Here is the question. Which of these 8 crystals of space group C2 has a reflectance at 589 nm of 25 %, within 1 %? We calculate the reflectance at 589 nm one candidate at a time, with r2SCAN in VASP. Here is the band gap of each candidate. We know these from earlier calculations.

```
candidate,band gap (eV)
Cu3Au2Sn,0.0
CaAgAuSiS4,1.1
Sc2In2P3F3,0.7
Sc2In2Sb3F3,0.0
Mg3BeGe4P8,1.4
MgBe3Ge4P8,1.3
Sc2In2As3F3,0.5
NaAl2Ag3B2S8,2.6
```

Here is a rule of thumb for crystals of space group C2. When the band gap is larger, the reflectance at 589 nm is mostly lower. Earlier results support this, and we use it to choose. We start with MgBe3Ge4P8. The result is 32 %. That is too high. So we want a crystal whose band gap is larger. We take Mg3BeGe4P8, with a band gap of 1.4 eV. It gives 32 %. The value is above the target. Next comes a crystal with a larger band gap: NaAl2Ag3B2S8, at 2.6 eV. Its result is 19 %. Here is where the search ends. The results so far, together with the rule we searched by, put the wanted crystal at a band gap between 1.4 eV and 2.6 eV. None of the untried candidates falls in that window. The closest we got was NaAl2Ag3B2S8, at 19 %. That took three runs in total.